You wanted to know what pressure brings the mean nearest-neighbour distance of CsPbI3 (cubic perovskite) to 3.33 Å, give or take 0.01 Å. I ran PBE+D3(BJ) calculations in CP2K to find out. The calculations can only be run at 0, 1, 2 and 4 GPa.

I started at 1 GPa, which gave 3.37 Å. So far the value had come out too high. As pressure usually brings the atoms closer together, the sensible next step was 4 GPa, and that run gave 3.26 Å. Fitting a straight line to the last two runs points to about 2.1 GPa. The run at 2 GPa, as close to that as the settings allow, gave 3.33 Å. That falls within the tolerance, so no further runs were needed.

The table below gathers all of those runs, in the order they were made.

| pressure (GPa) | mean nearest-neighbour distance (Å) |
|---|---|
| 1 | 3.37 |
| 4 | 3.26 |
| 2 | 3.33 |